The aim is the biaxial strain in the (001) plane at which WMoO6 (Amm2) has a density of 5.409 g/cm³ (tolerance 0.010 g/cm³). Runs were done with r2SCAN in the unnamed code. There are no runs outside -2, -1, 0, +1 and +2 %, so intermediate settings cannot be checked.

At 0 % the result is 5.532 g/cm³.

The last value is too high, and stretching a crystal usually lowers its density. The next setting is therefore +2 %, with a result of 5.415 g/cm³.

That is close enough to 5.409 g/cm³ to be within the tolerance, so no further runs are needed.